This section determines which biaxial strain in the (010) plane brings the strain normal to the plane of Si3Ge3N8 (C2) to -2.2 % within 0.2 %, using PBEsol in Quantum ESPRESSO. Calculations are available only at -2, -1, +1 and +2 %.

The search starts at -2 %, where the result is 2.3 %.

So far the value is too high. It is known that a crystal that is stretched in a plane usually gets thinner across it. The next run accordingly used +1 % and obtained -1.1 %.

A straight line through the previous two results crosses the target at about +2.0 %. Taking the nearest available setting, +2 %, yields -2.2 %.

The result is close enough to -2.2 % to lie within the tolerance, so the search stops here.